For SrTiO3 (cubic perovskite) we set out to find the biaxial strain in the (001) plane at which its density reaches 5.175 g/cm³, within 0.020 g/cm³, by calculation with PBE in VASP. The calculations could only be carried out at -4.5, -3, -1.5 and 0 %, so the answer has to be read from these settings.

Our starting point was 0 %, where the calculation gave 4.977 g/cm³. The value obtained so far was too low, and since stretching a crystal usually lowers its density, the search moved to −1.5 %, which gave 5.080 g/cm³. A linear estimate from the latest two points places the target at roughly −2.9 %, and the run at the nearest setting, −3 %, returned 5.182 g/cm³. This lies within the tolerance, so the search ended here after three runs.